Our question is at what strain along [0001] under uniaxial stress the band gap of SiSnC2 (P6_3mc) reaches 1.152 eV, allowing a tolerance of 0.004 eV. To answer it, we run calculations with PBE in VASP. Only -1.5, -1, -0.5 and 0 % are available as settings for the runs, and any answer must be chosen from among them.

The first run is made at 0 % and gives a value of 1.122 eV.

Since the first run sat at the edge of the available settings and its value was too low, all remaining candidates lie on one side. Of these, −1 % comes next, and it gives 1.184 eV.

A straight line through the last two runs reaches the target at about −0.48 %. The nearest setting available is −0.5 %, and it gives 1.155 eV.

This is close enough to 1.152 eV to count as a match, so no further runs are needed. In total we made three runs.